## Biaxial strain in the (0001) plane and the minimum direct gap of Al3GaS6 (R3)

The aim is to find the biaxial strain in the (0001) plane for which Al3GaS6 (R3) has a minimum direct gap of 2.06 eV, to within 0.01 eV. Calculations with RPBE, carried out in GPAW, serve this purpose. The crystal structures used in these calculations had previously been relaxed with PBE. For this purpose, computations are limited to the values -0.8, 0, +0.8 and +1.6 %.

The search begins at +0.8 %, where the result is 2.12 eV. As the value is too high and the direction of change is not yet known, a second run at 0 % is performed, with a result of 2.17 eV. The last two runs, joined by a straight line, indicate the target at roughly +1.76 %. The closest setting that can be used is +1.6 %, where the result is 2.06 eV. The target is thereby reached within the tolerance, and the search closes after three runs.